The task is to find the biaxial strain in the (110) plane at which Al4Co3Rh (Im-3m) has a density of 6.909 g/cm³, within 0.010 g/cm³. The runs use PET-OMAD-S in UPET 0.3.1. Runs can be done only at -2.25, -1.5, -0.75 and 0 %.

Run one is made at 0 % and gives 6.831 g/cm³. Here the value is too low. It is known that stretching a crystal usually lowers its density, so -0.75 % is chosen next. The run gives 6.903 g/cm³. At -0.75 % the result is 6.903 g/cm³, which meets the target of 6.909 g/cm³. That took two runs in all.